Which isotropic strain gives ZnSiP2 (chalcopyrite) a width of the top valence band of 1.51 eV, within 0.01 eV? This is determined with LDA in the unnamed plane-wave code. Runs are possible only at the following settings: -3, -2.25, -1.5, -0.75 and 0 %.

A first run at 0 % yields 1.35 eV. Run one, at the limit of the range, gave too low a value, which leaves the settings on one side. Of these, -0.75 % is next and yields 1.41 eV. By a straight line through the last two runs, the target lies near -2.00 %. At -2.25 %, the nearest available setting, the result is 1.51 eV. This meets the target within the tolerance. The search ends after three runs.